This search uses rev-vdW-DF2 in VASP 6.6.1 to find the pressure at which Si4Ge3Sn4C5 (P3m1) reaches a density of 5.367 g/cm³ within 0.020 g/cm³. Keep in mind that the search is limited to the settings 0, 1.5, 3 and 6 GPa, because runs can only be carried out at these.

Our first calculation is at 0 GPa. The result is 5.189 g/cm³. The result so far is too low. Since pressure raises the density, the next setting should lie on the side that corrects this, so we ran 1.5 GPa, which gave 5.286 g/cm³. A linear estimate from the last two runs puts the target at roughly 2.8 GPa. The nearest setting available is 3 GPa, and the run there yields 5.372 g/cm³. The value is within the tolerance, which completes the search after three runs.